# Searching crystals that contain nitrogen for a target band gap

The aim was to find, among 10 crystals that contain nitrogen, a crystal whose band gap equals 0.4 eV to within 0.1 eV. Each candidate was calculated in turn using optB88-vdW in Quantum ESPRESSO 7.5. Structural relaxation had been performed separately, using r2SCAN, before the properties were calculated.

The mean atomic mass of every candidate is known in advance and is given in the following table.

| candidate | structure | mean atomic mass (u) |
|---|---|---|
| V2W3N5 | P-6m2 | 72.34 |
| MgGeN2 | R-3m | 31.24 |
| Ta2Nb2CN3 | I4/mmm | 75.22 |
| MgCN2 | R-3m | 16.08 |
| Ti2W3N5 | P-6m2 | 71.73 |
| CaCN2 | R-3m | 20.03 |
| SrCN2 | R-3m | 31.91 |
| W3Mo5N8 | P-6m2 | 71.46 |
| NbMo3C2N2 | Pm | 54.10 |
| Y6ScGaN8 | R-3m | 47.51 |

For crystals that contain nitrogen, previous calculations indicate that those with a higher mean atomic mass mostly have a smaller band gap, and the next candidate was chosen on this basis. Ti2W3N5 was calculated first, with a band gap of 0.0 eV. To raise the value, a candidate with a lower mean atomic mass was selected. W3Mo5N8, with 71.46 u, gave 0.0 eV. With the result below the target, the search moved to NbMo3C2N2, whose mean atomic mass is lower at 54.10 u, and obtained 0.0 eV. The result lies below the target. The next candidate, SrCN2, has a lower mean atomic mass (31.91 u) and gave 3.0 eV. Joining the last two results by a straight line gives a mean atomic mass of approximately 51.14 u for the target. The candidate nearest to this, Y6ScGaN8 (47.51 u), returned 0.4 eV. As the value lies within the tolerance, this is the crystal sought, found after five runs.